## Finding the biaxial strain in the (001) plane that gives ZrTaNb2N4 (Pmm2) a chosen mean nearest-neighbour distance

Here the biaxial strain in the (001) plane serves as the setting to be tuned. The goal is a mean nearest-neighbour distance of 2.1839 Å for ZrTaNb2N4 (Pmm2), within 0.0010 Å, as calculated with PBEsol in VASP 6.6.1. Each calculation must use one of the settings -1.2, 0, +1.2 and +2.4 %. Settings outside this list are not available.

The initial setting is 0 %. It gives 2.1956 Å.

The last result was too high. The correction follows from the fact that stretching a crystal usually moves its atoms apart. The next run was made at -1.2 %. This gave 2.1834 Å.

With this result, the target of 2.1839 Å is met within the tolerance. The search is complete.

Between the runs, the value 2.1839 Å is crossed at about -1.15 %, according to interpolation.